The aim of this part of the work was to locate the pressure for which the mean nearest-neighbour distance of MnGeO3 (R3c) equals 1.9151 Å within a tolerance of 0.0010 Å. The calculations were carried out with PBEsol in GPAW. Since runs are possible only at 0, 2.5, 5, 7.5 and 10 GPa, the answer is restricted to these values.

An initial calculation at 0 GPa yields 1.9288 Å.

It is known that pressure usually brings the atoms closer together. As the current result was too high, this pointed to 2.5 GPa as the next setting, and the run there gave 1.9221 Å.

Drawing a straight line through the last two points suggests that the target is reached at roughly 5.1 GPa. At the nearest available setting, 5 GPa, the calculation yields 1.9156 Å.

The result is thus within the tolerance, and the search concluded after three runs in total.